Here we search among 11 crystals of space group P3m1 for a crystal with a minimum optical phonon frequency of 39 cm⁻¹, give or take 2 cm⁻¹. Each candidate is calculated separately with PBE in the unnamed plane-wave code.

For each candidate the mean atomic mass is known in advance, as the following table shows.

| candidate | mean atomic mass (u) |
|---|---|
| Mg2Zn4Se5S | 61.4 |
| MgZn2Cd3O6 | 49.0 |
| Y2GaN3 | 48.3 |
| MgZn3Se2S2 | 55.3 |
| Si3GeSn2C4 | 44.2 |
| AlGaSbAs | 73.3 |
| Zn3CdO4 | 46.6 |
| MgZrSeC | 51.6 |
| Al3As2P | 43.6 |
| Be3HgSeS3 | 50.3 |
| Cd4SeS3 | 78.1 |

To choose among the candidates, we rely on earlier results for crystals of space group P3m1. In those, a higher mean atomic mass has mostly been accompanied by a lower minimum optical phonon frequency.

A first calculation for Zn3CdO4 gives 46 cm⁻¹. To bring the value down toward the target, we pick a crystal with a higher mean atomic mass, namely Be3HgSeS3 with 50.3 u. It yields 39 cm⁻¹. That is close enough to 39 cm⁻¹, which makes this crystal the one we wanted. We needed two runs to find it.